Task: find the biaxial strain in the (001) plane that gave RuO2 (rutile) a density of states near the Fermi level of 0.52 states/eV per atom, to within 0.01 states/eV per atom. The calculations were done with r2SCAN+rVV10 in VASP 6.6.1. Before these calculations, the crystal structures had been relaxed with r2SCAN. Only -2.4, -1.2, 0, +1.2 and +2.4 % were open to calculation, so the answer had to be chosen from among these values.

A first run was made at 0 %. It gave 0.49 states/eV per atom. Too low, but one run alone did not reveal which way to move. A run at +2.4 % followed and gave 0.58 states/eV per atom. Treating the last two results as lying on a straight line gave an estimate of about +0.8 %, so the next run was made at +1.2 %, yielding 0.52 states/eV per atom. This fell within the tolerance, so the search was complete after three runs.